To find the thickness of a film with (110) faces at which the surface energy of HfTiSi2Ge2 (F222) comes to 1.094 J/m² (within 0.030 J/m²), I did a series of PET-OMat-S calculations with UPET. The setup allows runs at 4.4, 6.5, 8.7 and 10.9 Å, but not at any other setting.

The first run, at 10.9 Å, gave 1.726 J/m². After the first result came back too high at an end of the range, the search could only go one way. 6.5 Å was next in line and returned 1.427 J/m². The step was in the right direction but too short, so the next run was at 4.4 Å, giving 1.076 J/m². This lands close enough to the target of 1.094 J/m², and the search ended after three runs.